Target for Lu2S3 (Pnma): a band gap of 0.760 eV, within 0.004 eV. I change the strain along [001] under uniaxial stress and calculate each setting with TM in VASP 6.6.1. The crystal structures had been relaxed with r2SCAN before these calculations. My runs have to be done at one of -2, -1, 0, +1 and +2 %.

The first run, at 0 %, gives 0.736 eV. The value is below the target. To find out which way to move, I ran -2 %, which gives 0.694 eV. The linear estimate from the last two runs is about +1.1 %. I used +1 %, the closest setting, and got 0.758 eV. Close enough to 0.760 eV. Search done.